We search 8 crystals of space group P4/nmm that contain nitrogen for a minimum optical phonon frequency of 91 cm⁻¹. The tolerance is 1 cm⁻¹. Candidates are calculated one at a time with PBE in VASP. Previous calculations already give one property for each candidate. That property is the bulk modulus. The table shows it.

```json
[
  {"candidate": "BaZnNF", "bulk modulus (GPa)": 70},
  {"candidate": "TaAlN", "bulk modulus (GPa)": 149},
  {"candidate": "TaNbN", "bulk modulus (GPa)": 255},
  {"candidate": "YScN2", "bulk modulus (GPa)": 170},
  {"candidate": "YInN2", "bulk modulus (GPa)": 154},
  {"candidate": "HfTiN2", "bulk modulus (GPa)": 257},
  {"candidate": "TaVN", "bulk modulus (GPa)": 278},
  {"candidate": "ScInN2", "bulk modulus (GPa)": 177}
]
```

The trend holds within crystals of space group P4/nmm that contain nitrogen. Earlier results link a higher bulk modulus to a higher minimum optical phonon frequency in most cases. So the bulk modulus guides the choice.

We calculate ScInN2 first. Its minimum optical phonon frequency is 110 cm⁻¹.

The last result is too high. So the next candidate has a lower bulk modulus: TaAlN, at 149 GPa. It gives 86 cm⁻¹.

Drawing a straight line through the last two results gives about 155 GPa for the bulk modulus. Of those left, YInN2 (154 GPa) is nearest: 91 cm⁻¹.

This is the crystal we wanted. No further candidates are needed.